Matching a target electron affinity within films that contain selenium

The question is which of 10 films that contain selenium has an electron affinity of 3.808 eV, within 0.060 eV. The electron affinity is calculated with r2SCAN in VASP 6.6.1, one candidate at a time. Before these calculations, each structure was relaxed with PBEsol.

Values of the band gap from earlier calculations are available for all candidates and are shown below.

```
candidate,crystal structure,film,band gap (eV)
Sb4Te5Se(010),C2/m,8.5 Å,0.76
Zn6Te5Se(100),C2,12.7 Å,2.13
Ga2HgSe2(010),C2/m,7.5 Å,0.88
Cd5SeS4(11-20),R3m,4.2 Å,2.45
MgCd4Te3Se2(100),I-4m2,6.7 Å,1.77
Zn3Cd2SeS4(11-20),R3m,7.9 Å,2.39
Sn2SeS(11-20),R-3m,4.1 Å,1.50
Mg3Se2S(100),I-4m2,4.1 Å,3.75
CdCu2GeSe4(100),I-42m,11.5 Å,0.96
Hf3Se2O4(100),–,"8 Å, Se at the surface",1.16
```

Within films that contain selenium, previous results suggest that a larger band gap usually comes with a smaller electron affinity, so the band gap serves as a guide.

The first candidate is Ga2HgSe2(010), with a calculated electron affinity of 3.875 eV. The value is too high, which points to a larger band gap. The next choice, CdCu2GeSe4(100) at 0.96 eV, yields 4.874 eV. Contrary to the rule of thumb, CdCu2GeSe4(100) took the result further from the target, which shows that the band gap does not decide the matter alone. The search goes on. Since the result lies above the target, the next candidate should have a larger band gap. The crystal Cd5SeS4(11-20), with 2.45 eV, gives 3.676 eV. A linear estimate through the previous two points places the target at a band gap near 2.29 eV. Of the untried candidates, Zn3Cd2SeS4(11-20) with 2.39 eV lies closest and comes out at 3.814 eV. This result lies within the tolerance, and the crystal is the one sought.